# Locating the pressure at which SiO2 (rutile) reached the desired minimum direct gap

For SiO2 (rutile), the aim was to find the pressure at which the minimum direct gap came to 5.572 eV, to within 0.040 eV. This was done by calculations with PBEsol, using SIESTA. Calculations could be performed at 0, 4, 8 and 16 GPa, and at these settings alone.

At 0 GPa, the first calculation yielded 5.132 eV. The opening run sat at the limit of the available settings and fell short of the target. With every remaining setting lying on one side, 4 GPa followed and gave 5.347 eV.

By a linear estimate through the last two points, the target lay at about 8.2 GPa. At 8 GPa, the nearest setting that could be used, the result was 5.554 eV. The result was therefore close enough to the target of 5.572 eV, and no further runs were made.

All calculations mentioned in this section appear below, listed in the sequence in which they were run.

| pressure (GPa) | minimum direct gap (eV) |
|---|---|
| 0 | 5.132 |
| 4 | 5.347 |
| 8 | 5.554 |